The question is which of 10 films that contain oxygen has an electron affinity of 1.50 eV, within 0.10 eV. The electron affinity is calculated with PBEsol in SIESTA 5.4.2, one candidate at a time. The crystal structures used in these calculations had previously been relaxed with r2SCAN.

The candidates and their band gap, as known from earlier calculations, are set out below.

| candidate | crystal structure | film | band gap (eV) |
|---|---|---|---|
| ScAl2GaO6(10-10) | P-3m1 | 5.4 Å | 2.292 |
| HfNbNO3(100) | P2_1 | 5.0 Å | 2.279 |
| Mg4ZnO5(100) | C2/m | 12.9 Å | 0.238 |
| MgZnO2(11-20) | R3m | 4.9 Å | 2.172 |
| LuVO4(001) | I4_1/a | 11.0 Å | 2.522 |
| LaLuY2O6(010) | Cm | 3.6 Å | 2.960 |
| Mg5ZnO6(100) | C2/m | 12.7 Å | 3.458 |
| Cu2O(111) | Pn-3m | 4.8 Å | 0.787 |
| Sc2O3(100) | C2/m | 16.9 Å | 3.722 |
| SiO2(010) | Cc | 13.1 Å | 1.582 |

The choice was guided by earlier results for films that contain oxygen, in which a larger band gap usually accompanied a smaller electron affinity.

1. The first candidate is SiO2(010), whose electron affinity comes out as 4.79 eV.
2. The value being too high, the search turns to Mg5ZnO6(100), which has a larger band gap (3.458 eV). Its calculated value is 1.48 eV.

This crystal is therefore the one that was sought, and the search ended there.